# A search for a target band gap of Al2O3 (R-3c) by adjusting the biaxial strain in the (0001) plane

Using GLLB-SC in GPAW, we search for the biaxial strain in the (0001) plane that gives Al2O3 (R-3c) a band gap of 9.09 eV, within 0.06 eV. The crystal structures had been relaxed with PBEsol before these calculations. The choice is limited to 0, +0.8, +1.6 and +2.4 %, because runs were possible only at these settings.

At 0 %, the first calculation gives 9.56 eV. With the first run at the limit of the range and its value too high, only the settings on the far side were left to try. +0.8 % came next and gave 9.27 eV.

A linear estimate based on the last two runs points to about +1.30 %. We therefore run at +1.6 %, the closest available setting, and obtain 8.98 eV. No available setting meets the target. The results for +0.8 % and +1.6 % enclose 9.09 eV, yet both lie outside the tolerance. Of these, +1.6 % comes closest with 8.98 eV. Interpolating in a straight line gives about +1.30 % for the setting that would match.